Pt2Si (I4/mmm): adjusting pressure to reach a required Fermi velocity

Problem: determine the pressure that gives Pt2Si (I4/mmm) a Fermi velocity of 10.55 ×10⁵ m/s ± 0.01 ×10⁵ m/s. Method: PBEsol, as run in the unnamed code. The setting can take only the values 0, 2, 4, 6 and 8 GPa, and each run uses one of these.

We begin at 8 GPa, which yields 10.38 ×10⁵ m/s.

An extreme setting was used first, and the value it produced is below the target. Because no setting lies further out, the search proceeds inward to 4 GPa, which gives 10.48 ×10⁵ m/s.

From a linear estimate based on the last two runs, the target should be reached at roughly 1.2 GPa. The nearest available setting is 2 GPa, so the next run is made there. It gives 10.52 ×10⁵ m/s.

A straight line through the last two points puts the target near 0.5 GPa. We run at 0 GPa, the nearest available setting, and obtain 10.55 ×10⁵ m/s.

The target is reached within the tolerance after four runs, and the search ends here.